The aim is to find the share of S replaced by Se that brings the mean nearest-neighbour distance of SiS2 (CdI2 type) to 2.36 Å, within 0.01 Å. This is done by a sequence of calculations with r2SCAN+D4 in VASP. The settings open to calculation are restricted to 0, 25, 50, 87.5 and 100 %.

The first run, at 100 %, gives 2.46 Å. The first run was made at the outermost setting available, and the value it gave lies above the target. Only settings on one side therefore remain, and the next run is made at 87.5 %, which gives 2.41 Å.

Although the value moved towards the target, it did not reach it. The setting is therefore taken further, to 25 %, which gives 2.33 Å. A straight line through the last two runs reaches the target at about 48 %. The nearest available setting is 50 %, which gives 2.36 Å. The tolerance is thereby met, and no further runs are needed.